### Finding a wanted minimum direct gap among crystals of three elements

Here we go through 9 crystals of three elements, calculating the minimum direct gap of one at a time with HSE06@PBE in GPAW 26.7.0, until one reaches 1.58 eV within 0.10 eV. We took the structures as relaxed with PBE+D3(BJ) and did not relax them again.

For guidance, the table below gives the known mean atomic mass of each candidate.

| candidate | mean atomic mass (u) |
|---|---|
| MgSn5O6 (Pm) | 59.5 |
| YGaSe3 (P3m1) | 79.1 |
| Mg2PI (R3m) | 51.6 |
| Bi2SeO5 (Aem2) | 72.1 |
| CaMgCl4 (P2/m) | 34.4 |
| ZnSnO2 (I4mm) | 54.0 |
| Cd2PI (P3m1) | 95.7 |
| Pt2SnS6 (P-31m) | 77.9 |
| Bi2IBr (Cm) | 156.2 |

Earlier results for crystals of three elements show that those with a higher mean atomic mass mostly have a smaller minimum direct gap. This guides the choice of candidates. For MgSn5O6, the first candidate, the minimum direct gap is 2.49 eV. This is too high, so we go to a crystal with a higher mean atomic mass: Pt2SnS6, whose mean atomic mass is 77.9 u. It gives 1.61 eV. The search ends here, since this crystal is the one sought.